Screening crystals that contain niobium for a given volume per atom

Among 13 crystals that contain niobium, one with a volume per atom of 27.561 Å³ within 0.500 Å³ is sought. Each candidate is calculated separately using PBE+D3(BJ) in GPAW.

The mean atomic mass of each candidate is already known and is listed below.

```
candidate,structure,mean atomic mass (u)
NbMoS4,Pm,53
NbPtSe2S2,P2/m,85
TaNbO4,Cm,56
Nb2Bi2Te3Se5,Pm,115
NbS2,R-3m,52
TaNbTe2Se2,P-6m2,114
NbWSn2S8,Cm,64
NbVTeS3,P3m1,61
TaNbMo2O11,R3m,43
Nb3Br8,R-3m,83
NbW2MoSe5S3,Pm,87
NbTeSe,P6_3mc,100
ZrHf2NbTe8,P-3m1,130
```

The choice was guided by earlier results for crystals that contain niobium, in which a higher mean atomic mass mostly comes with a larger volume per atom.

The first calculation is for NbPtSe2S2 and gives 20.366 Å³. Because the result is too low, Nb2Bi2Te3Se5 is calculated next, as its mean atomic mass of 115 u is higher. It gives 27.602 Å³. The result matches the target of 27.561 Å³, so this is the crystal sought. The search took two runs.